For ZrS3 (P2_1/m), the share of S replaced by Te is varied until the lattice parameter b comes to 3.803 Å, within 0.010 Å. The calculations use rev-vdW-DF2 in VASP 6.6.1. No settings other than 0, 33.3, 66.7, 83.3 and 100 % can be run.

Starting at 100 % gives 3.899 Å. Too high at the extreme setting, so the next run moves inward. At 83.3 % the result is 3.873 Å. A straight line through the last two runs reaches the target at about 38 %. The nearest available setting is 33.3 %, which gives 3.687 Å. The last two results, joined by a straight line, reach the target at about 64 %. At 66.7 %, the nearest available setting, the result is 3.806 Å. This is within the tolerance, and the search ends after four runs.